Which of 10 crystals of four elements has a Young's modulus of 58.9 GPa, within 7.0 GPa? We calculate the Young's modulus one candidate at a time with SevenNet-l3i5 in SevenNet. From earlier calculations, the candidates have the following volumes per atom:

| candidate | structure | volume per atom (Å³) |
|---|---|---|
| Cu2AgAuSn4 | P3m1 | 21.575 |
| MgCdS2O8 | Amm2 | 12.529 |
| AlGaInN3 | P3m1 | 12.752 |
| CoNiPt2Si8 | R3m | 14.471 |
| AlGa2InS6 | Cm | 22.380 |
| Na4Mg2SeS3 | P1 | 26.078 |
| Zr3Hf2Ti3N8 | P2/m | 11.196 |
| Y4Zr3HfO14 | R-3m | 13.481 |
| Co2Ni2RuSi10 | R-3m | 13.435 |
| Cu2HgSnTe4 | Ama2 | 31.040 |

Guided by earlier results, in which crystals of four elements with a larger volume per atom mostly show a lower Young's modulus, the search proceeds accordingly.

The calculation begins with Co2Ni2RuSi10 and yields 73.7 GPa. Since the value lies above the target, we turn to CoNiPt2Si8, whose volume per atom is larger at 14.471 Å³. It gives 56.2 GPa. This crystal meets the target of 58.9 GPa, ending the search after two runs.